The question addressed here is which of 11 films that contain zinc reaches a work function of 4.47 eV, allowing a deviation of 0.05 eV. Candidates were calculated singly with PBE in VASP 6.6.1.

Earlier calculations provide the mean nearest-neighbour distance for every candidate, as given in the following table.

```
candidate,crystal structure,film,mean nearest-neighbour distance (Å)
MnZnNi2(110),–,"8 Å, Mn at the surface",2.494
Zn3Ag(11-20),P-6m2,4.3 Å,2.620
Zr10Zn3Cd2(100),–,"8 Å, Cd at the surface",2.952
LiZn(111),–,"11 Å, Li at the surface",2.617
ZnCu4(110),I4/m,4.1 Å,2.481
ZnCuSe2(11-20),R3m,4.0 Å,2.336
Zr2Zn(100),I4/mmm,8.2 Å,2.922
ZnFeNi2(110),–,"8 Å, Fe at the surface",2.469
Zn2CuAg(110),P4/mmm,6.4 Å,2.603
ZnRuB4(110),Pmm2,9.8 Å,1.827
Zn2Al5(100),C2/m,4.7 Å,2.706
```

The selection is guided by earlier results for films that contain zinc: in these, a larger mean nearest-neighbour distance mostly goes with a smaller work function.

A first calculation on Zr2Zn(100) yields 3.47 eV. The next candidate is MnZnNi2(110), selected for its smaller mean nearest-neighbour distance of 2.494 Å, since the previous value was too low. Its result is 4.50 eV. The result falls within the tolerance, so this crystal is the one that was looked for, and the search ends after two runs.